### Setting the density of BaCu2O2 (I4_1/amd) with the biaxial strain in the (001) plane: a worked example

We want the density of BaCu2O2 (I4_1/amd) to equal 5.70 g/cm³, within 0.01 g/cm³. The setting we vary is the biaxial strain in the (001) plane. Each run is a CHGNet 0.3.0 calculation in the chgnet package. Only the following settings can be chosen for a run: 0, +1, +2 and +3 %.

The first run is at 0 %. It gives 5.84 g/cm³.

The current value is too high. Here the physics helps, since stretching a crystal usually lowers its density. The next setting is therefore +2 %. It gives 5.71 g/cm³. This is within the tolerance. So the search stops here.